Calculations with PBEsol in VASP were used to find the biaxial strain in the (001) plane at which the mean nearest-neighbour distance of Ba2ZrTiO6 (P4mm) came to 2.1197 Å, to within 0.0030 Å. Runs were available for -3, -1.5, 0, +1.5 and +3 %, and only for these.

The search began at 0 %, which gave 2.1327 Å. -3 % was run next and gave 2.0955 Å. It lay on the side indicated by physics, since stretching a crystal usually moves its atoms apart and the value so far had been too high. A straight line through the last two runs reached the target at about -1.0 %. The nearest available setting was -1.5 %, which gave 2.1178 Å. The result lay within the tolerance of the target, so no further runs were made.

The runs described above are listed below in the order in which they were carried out.

| strain (%) | mean nearest-neighbour distance (Å) |
|---|---|
| 0 | 2.1327 |
| -3 | 2.0955 |
| -1.5 | 2.1178 |